Worked example: tuning the density of Mg10GaTl (C2) through the biaxial strain in the (001) plane

The task in this exercise is to find the biaxial strain in the (001) plane that brings the density of Mg10GaTl (C2) to 3.26 g/cm³, to within 0.01 g/cm³, using PBE as implemented in SIESTA. Calculations are available only at the following settings: -4.5, -3, -1.5 and 0 %.

Starting at 0 %, the calculation yields 3.17 g/cm³. Recall that stretching a crystal usually lowers its density. The value so far being too low, the next run takes -1.5 %, and the result is 3.22 g/cm³. From a linear estimate based on the last two results, the target lies near -2.7 %. At -3 %, the closest setting, the result is 3.26 g/cm³. That value lies close enough to the target of 3.26 g/cm³, and the search stops after three runs.